The aim is to find the biaxial strain in its plane at which the mean nearest-neighbour distance of WTeSe (single layer) reaches 2.616 Å, within 0.001 Å. Calculations with PBE in VASP are used to answer this. The choice is limited to 0, +0.75, +1.5 and +2.25 %, because runs were possible only at these settings.

A first run at 0 % results in 2.607 Å. Up to this point the value was too low. It is known that stretching a crystal usually moves its atoms apart, so the search moved to +0.75 % and obtained 2.612 Å. A linear estimate based on the last two runs points to about +1.35 %. We therefore run at +1.5 %, the closest available setting, and obtain 2.616 Å. The result lies close enough to 2.616 Å to count as a match, and the search stopped here.